Among 9 crystals of the CsCl type that contain ruthenium, we look for a maximum zone-centre phonon frequency without LO shift of 176.9 cm⁻¹ within 4.0 cm⁻¹. Candidates are run one after another with MACE-MPA-0 in MACE 0.3.16.

The candidates and their known mean atomic masses are as follows.

| candidate | mean atomic mass (u) |
|---|---|
| GaRu | 85 |
| NbRu | 97 |
| TaRu | 141 |
| HfRu | 140 |
| CoRu | 80 |
| RuSi | 65 |
| ZrRu | 96 |
| TiRu | 74 |
| VRu | 76 |

Among crystals of the CsCl type that contain ruthenium, a higher mean atomic mass has mostly gone with a lower maximum zone-centre phonon frequency without LO shift in earlier results, and the search uses this as a guide.

We start with HfRu, which gives 146.1 cm⁻¹. The value lies below the target. Next is NbRu, whose mean atomic mass of 97 u is lower, and it gives 115.3 cm⁻¹. The result of NbRu moved away from the target, against the rule of thumb, so mean atomic mass is not all that counts. The search continues. Since the result falls short, the next pick has a lower mean atomic mass: RuSi at 65 u, yielding 243.6 cm⁻¹. A linear estimate based on the last two results gives a mean atomic mass of about 82 u. Of the remaining crystals, CoRu is closest at 80 u, and its result is 177.8 cm⁻¹. That matches the target of 176.9 cm⁻¹, and the search among crystals stops here.